## Ionisation energy across sheets that contain selenium: looking for a match

I am searching 14 sheets that contain selenium for an ionisation energy of 6.263 eV, within 0.050 eV, calculating one candidate at a time with PBE0@PBE in GPAW. All geometries come from an earlier relaxation with PBE. Earlier calculations give the following band gaps for the candidates:

\begin{tabular}{lr}
\hline
candidate & band gap (eV) \\
\hline
As2Se3 & 1.8 \\
Bi4Se3O3 & 1.9 \\
GaSe & 3.3 \\
Bi2TeSe2 & 2.2 \\
ZrPtSe4 & 2.1 \\
BiSb3Te2Se4 & 1.9 \\
MgSbSe3 & 2.6 \\
Hf3TeSeS4 & 2.3 \\
Bi2As4Te3Se6 & 1.7 \\
Sb4Te2Se3S & 1.4 \\
Ga2In4Se3S3 & 2.9 \\
Al3Se2S & 3.4 \\
WSe2 & 2.7 \\
GaInSe2 & 3.0 \\
\hline
\end{tabular}

Among sheets that contain selenium, a larger band gap has mostly gone with a higher ionisation energy in earlier results, so I let that guide the choice. First run: Hf3TeSeS4, with an ionisation energy of 6.549 eV. Above target. Next candidate: BiSb3Te2Se4, band gap 1.9 eV, which is smaller. It gives 6.252 eV. That matches 6.263 eV within tolerance, so I have my crystal.